Which of these 14 crystals of space group Cm has a maximum zone-centre phonon frequency without LO shift of 997.18 cm⁻¹, within 20.00 cm⁻¹? I calculated the maximum zone-centre phonon frequency without LO shift one candidate at a time with PET-MAD-S 1.6 in UPET 0.3.1. We already have the volume per atom for all candidates from earlier calculations:

| candidate | volume per atom (Å³) |
|---|---|
| W4Si5C3 | 12.0 |
| CsNa3Se6 | 28.8 |
| Zr2Hf2SeS7 | 23.9 |
| AuHgPbAs2 | 24.8 |
| Al2WSnO8 | 11.8 |
| GeSn4C | 25.6 |
| GaIn4Sb5 | 33.7 |
| Rb2K2Se3S3 | 31.1 |
| In6AsP5 | 26.2 |
| Zn7Te5SeS | 26.2 |
| CdGe2SnN4 | 13.6 |
| TaNb5Bi6 | 23.0 |
| AlGa4Sb4N | 24.7 |
| WMoSi3Ge | 13.7 |

The choice leans on earlier results for crystals of space group Cm, where a larger volume per atom has mostly meant a lower maximum zone-centre phonon frequency without LO shift.

1. Candidate 1 is Rb2K2Se3S3, with a maximum zone-centre phonon frequency without LO shift of 439.74 cm⁻¹.
2. The result is below the target, so the next candidate should have a smaller volume per atom. WMoSi3Ge has 13.7 Å³ and comes out at 413.90 cm⁻¹.
3. With WMoSi3Ge, the result moved off target despite its volume per atom. The search goes on. Since the result falls short of the target, the next candidate should have a smaller volume per atom. Al2WSnO8, at 11.8 Å³, is selected and yields 1007.29 cm⁻¹.

This result fits, so this crystal is the answer and the search ends.